Among 15 crystals that contain lead, we look for a maximum zone-centre phonon frequency without LO shift of 228.70 cm⁻¹, to within 30.00 cm⁻¹, running r2SCAN in VASP for one candidate after another.

Earlier calculations give the mean nearest-neighbour distance of each candidate:

```
candidate,structure,mean nearest-neighbour distance (Å)
Sn2PbS3,P-3m1,2.92
CdPbTeS,R3m,2.92
BaPbO2,P4/mmm,2.68
PbSe,NiAs type,3.11
YbPd2Pb2,I4/mmm,2.86
Si3Pb,Fmm2,2.43
Ca3PbO,Pm-3m,2.63
MgPb2TeO6,Fm-3m,2.11
Pb2TeS,P4/mmm,3.14
Ge3Pb,Cmcm,2.52
SiPb6O8,F-43m,2.00
LaAlPbO4,I4mm,2.10
PbTe,NiAs type,3.29
MgPb,Pmma,3.21
PbClF,P4/nmm,2.72
```

Earlier results for crystals that contain lead show that those with a larger mean nearest-neighbour distance mostly have a lower maximum zone-centre phonon frequency without LO shift. This guides the choice. For MgPb2TeO6, the first candidate, the maximum zone-centre phonon frequency without LO shift is 775.81 cm⁻¹. With the value too high, Pb2TeS is tried next for its larger mean nearest-neighbour distance of 3.14 Å. Result: 86.31 cm⁻¹. Too low. Turning to a smaller mean nearest-neighbour distance, the next candidate is Sn2PbS3 (2.92 Å), which gives 235.07 cm⁻¹. That matches the target of 228.70 cm⁻¹, so this is the crystal the search was looking for. Total: three runs.